For SrBiAsO6 (P312), the minimum direct gap is to be brought to 3.031 eV within 0.040 eV by choosing the biaxial strain in the (0001) plane. Runs use HSE06 in the unnamed plane-wave code. The available settings are -2.4, -1.2, 0, +1.2 and +2.4 %, and no others.

Starting at 0 %, the value comes out at 3.497 eV. Too high. The direction is not yet known, so a second run is made at -1.2 %. It gives 3.710 eV. Drawing a straight line through the last two results puts the target near +2.6 %. At +2.4 %, the nearest available, the value is 3.025 eV. The result is within the tolerance. The search is complete after three runs.